Goal: find, among 11 tin-doped crystals, one with a substitution energy of 1.57 eV (±0.10 eV). Each candidate is calculated in turn with PET-OMAD-S in UPET. Here are the candidates with their distance to the site's neighbours, taken from earlier calculations:

\begin{tabular}{lrrr}
\hline
candidate & crystal structure & defect & mean distance to neighbours (Å) \\
\hline
AlGa2In3As6 & P3m1 & Sn-doped, cell of 36 atoms & 2.654 \\
NbMoN2 & P-6m2 & Sn-doped, cell of 36 atoms & 2.307 \\
La3Al11 & Immm & Sn-doped, cell of 28 atoms & 3.120 \\
AlGa3Sb4 & P-43m & Sn-doped, cell of 32 atoms & 2.804 \\
B2SbAs & P-4m2 & Sn-doped, cell of 32 atoms & 2.233 \\
NiSb & NiAs type & Sn-doped, cell of 32 atoms & 2.612 \\
CoNi3Si8 & I4/mmm & Sn-doped, cell of 24 atoms & 2.446 \\
Ga3AsPN & P3m1 & Sn-doped, cell of 24 atoms & 2.560 \\
Nb3In & Pm-3n & Sn-doped, cell of 32 atoms & 2.934 \\
ZrHf2TiN4 & P2/m & Sn-doped, cell of 32 atoms & 2.264 \\
AlSb & zinc blende & Sn-doped, cell of 32 atoms & 2.629 \\
\hline
\end{tabular}

For tin-doped crystals, previous calculations show distance to the site's neighbours and substitution energy mostly moving in opposite directions: a larger distance to the site's neighbours, a lower substitution energy. The choice follows from that.

The first candidate is Sn-doped ZrHf2TiN4, with a substitution energy of 6.09 eV. Too high. A larger distance to the site's neighbours should help, so Sn-doped Nb3In (2.934 Å) comes next and yields -0.83 eV. Linear estimate: the target sits at a distance to the site's neighbours near 2.702 Å. Of the remaining candidates, Sn-doped AlGa2In3As6 (2.654 Å) is closest, giving 1.53 eV. That is the one, so no further candidates need to be checked.